# Target volume per atom of YN (rock salt): determination of the required pressure

Sought is the pressure at which YN (rock salt) has a volume per atom of 11.27 Å³, within 0.20 Å³. Calculations with r2SCAN in the unnamed plane-wave code are used. Results can be obtained at -2, -1, 0, 0.3, 0.7, 1.5, 3, 5, 7, 7.5, 10, 15, 30, 50, 75 and 100 GPa and at no intermediate or additional settings.

At -2 GPa, a value of 14.85 Å³ is obtained. It is known that pressure lowers the volume per atom. With the current value too high, 7 GPa was therefore chosen next, and 14.12 Å³ was obtained.

The linear estimate based on the last two runs is 42.14 GPa. Taking the nearest available setting, 50 GPa, yields 12.05 Å³. From a straight line through the last two results, the target is expected at about 66.20 GPa. The run at 75 GPa, the nearest possible, gives 11.31 Å³. This result lies within the tolerance of the target value, so no further runs were made.